The target is a volume per atom of 10.32 Å³ ± 0.01 Å³ for Zr2Ti3N5 (R-3m). The pressure is varied, and each setting is evaluated with PBEsol in VASP. No settings other than 0, 1.5, 3, 4.5 and 6 GPa are accessible in the calculations.

The search was started at 6 GPa, where a value of 10.10 Å³ was obtained. Because pressure lowers the volume per atom, a result that is too low indicates on which side the next setting lies. 3 GPa was therefore run, giving 10.21 Å³.

Joining the last two results by a straight line puts the target at roughly 0.0 GPa. At 0 GPa, the nearest available setting, the result was 10.31 Å³. This lies within the tolerance, and the search was completed.